Among 14 crystals of space group Imm2 I want to find one with a band gap of 4.6 eV, within 0.2 eV. The band gap is computed with MS2 in VASP for one candidate after another. The geometries used here come from an earlier relaxation with PBEsol, which is a different method.

I already know the mean atomic mass of all candidates. Here it is:

```
candidate   mean atomic mass (u)
Si3Ge                         39
AlGaInP3                      51
BaSrZr2O6                     50
Hf2TiNb4N7                    62
AlGa2As2N                     55
AlGaInSb3                     96
GaIn4As4P                     86
TaNbSb2                      129
NbCrWN3                       62
AlGa4AsP4                     50
SiGeO4                        27
AlGaInAs3                     73
Al3In2As5                     69
Si3Ge2                        46
```

Earlier results for crystals of space group Imm2 show that those with a higher mean atomic mass mostly have a smaller band gap. I use this to guide my choice.

Starting with AlGa4AsP4, I get 1.8 eV. Since the value lies below the target, I choose a crystal with a lower mean atomic mass. This is Si3Ge (39 u), which gives 0.8 eV. The result for Si3Ge moved away from the target, against the rule of thumb, so the mean atomic mass is not all that matters. I carry on with the search. Since the value lies below the target, I choose a crystal with a lower mean atomic mass. This is SiGeO4 (27 u), which gives 4.6 eV. The result lies within the tolerance of the target, which makes this the crystal I wanted.